## Matching a wanted density within crystals that contain iron

Among 9 crystals that contain iron, one is sought whose density is 8.363 g/cm³ within 0.010 g/cm³. Calculations with MEAM in LAMMPS 22 Jul 2025 are run on one candidate after another. For guidance, here is the known mean atomic mass of each candidate.

| candidate | mean atomic mass (u) |
|---|---|
| FeCoNi6 (Cmmm) | 58.37 |
| FePt (Imm2) | 125.46 |
| Fe2Co3Ni2 (I4mm) | 57.98 |
| Fe2Co3Ni (Pmm2) | 57.86 |
| FeCo (Cmme) | 57.39 |
| Fe3Ni5 (Pmm2) | 57.62 |
| Fe3Co4Ni (Amm2) | 57.74 |
| MnFeCo2Ni4 (C2/m) | 57.93 |
| Fe2CoNi2 (P4/m) | 57.60 |

For crystals that contain iron, the mean atomic mass and the density have mostly risen together in earlier results. So we pick candidates with that in mind.

We start with Fe3Co4Ni and get 8.438 g/cm³. The last result sits above the target. Next comes FeCo, with its lower mean atomic mass of 57.39 u, and it gives 8.369 g/cm³. That matches 8.363 g/cm³ within the tolerance, so this is our crystal.